Looking for a target change in volume per atom among gallium-doped crystals that contain oxygen

The goal: among 13 gallium-doped crystals that contain oxygen, find a change in volume per atom of 2.442 %. Within 0.100 % is fine. The change in volume per atom comes from PET-OMat-S, run in UPET 0.3.1, candidate by candidate.

First, the distance to the site's neighbours of each candidate. These come from earlier calculations.

| candidate | crystal structure | defect | mean distance to neighbours (Å) |
|---|---|---|---|
| TiNi4SiO8 | F-43m | Ga-doped, cell of 28 atoms | 2.0372 |
| ScAlO3 | R3c | Ga-doped, cell of 40 atoms | 2.0149 |
| Zn2Sn3O8 | P6_3mc | Ga-doped, cell of 26 atoms | 1.9715 |
| Zn2SiO4 | I-42d | Ga-doped, cell of 28 atoms | 1.8597 |
| MgSiO3 | R-3 | Ga-doped, cell of 40 atoms | 1.9844 |
| SiCO4 | C222_1 | Ga-doped, cell of 24 atoms | 1.8194 |
| SiO2 | C222_1 | Ga-doped, cell of 36 atoms | 1.8330 |
| ZnCO3 | R-3c | Ga-doped, cell of 40 atoms | 2.0437 |
| SrCuO2 | P4/mmm | Ga-doped, cell of 32 atoms | 1.9407 |
| ScZnInO4 | Imma | Ga-doped, cell of 28 atoms | 2.0662 |
| K2RuMoO6 | P4/mmm | Ga-doped, cell of 40 atoms | 2.0350 |
| Mg3Zn2O5 | Immm | Ga-doped, cell of 50 atoms | 2.0677 |
| CdGeO3 | R-3c | Ga-doped, cell of 40 atoms | 2.0171 |

Here is a useful trend. Among gallium-doped crystals that contain oxygen, when the distance to the site's neighbours is larger, the change in volume per atom is mostly smaller. Earlier results show this. We follow it. Start with Ga-doped CdGeO3. It comes out at 0.698 %. The value is too low, so we move to a smaller distance to the site's neighbours. We take Ga-doped MgSiO3 (1.9844 Å) and get 2.456 %. That is within the tolerance of the target. So we have found it, after two runs.